Among 13 crystals of space group Imm2, which one has a density of states near the Fermi level of 0.283 states/eV per atom to within 0.010 states/eV per atom? We calculate the density of states near the Fermi level with LAK in VASP 6.6.1, taking one candidate at a time.

The table below lists the mean nearest-neighbour distance of each candidate, as known from earlier calculations.

| candidate | mean nearest-neighbour distance (Å) |
|---|---|
| Ti2Ta2NbC5 | 2.209 |
| Ta3WN2 | 2.181 |
| Al3WN2 | 1.959 |
| TiTaVN3 | 2.117 |
| CoPtRuSi6 | 2.332 |
| TiVWN3 | 2.082 |
| TaNbAsP | 2.578 |
| Zr2NbCN2 | 2.261 |
| Ge3Sn3Pb4 | 2.828 |
| WMo3N2 | 2.136 |
| SrAl2In2 | 2.913 |
| Si2GeSnC2 | 2.034 |
| TiTaNbN3 | 2.149 |

For crystals of space group Imm2, earlier results indicate that the density of states near the Fermi level is mostly lower where the mean nearest-neighbour distance is larger. The choice of candidates follows this trend.

Our first calculation is for Al3WN2, and the result is 0.378 states/eV per atom. The result lies above the target, and we therefore turn to a crystal with a larger mean nearest-neighbour distance: TiTaNbN3, whose mean nearest-neighbour distance is 2.149 Å. It gives 0.327 states/eV per atom. A linear estimate based on the last two points places the target at a mean nearest-neighbour distance of roughly 2.313 Å. We therefore calculate CoPtRuSi6, whose mean nearest-neighbour distance of 2.332 Å is closest, and obtain 0.170 states/eV per atom. The linear estimate from the last two results is a mean nearest-neighbour distance of about 2.200 Å. Among the remaining crystals, Ti2Ta2NbC5, with 2.209 Å, is nearest, and its value is 0.312 states/eV per atom. Drawing a straight line through the last two results, we expect the target near a mean nearest-neighbour distance of 2.234 Å. The closest remaining candidate is Zr2NbCN2 (2.261 Å), which yields 0.311 states/eV per atom. The search ends here without a match. Taken together, the results so far and the rule that guided the search place the wanted crystal at a mean nearest-neighbour distance between 2.261 Å and 2.332 Å. However, none of the candidates still untried falls in that interval. The nearest result came from Zr2NbCN2, with 0.311 states/eV per atom.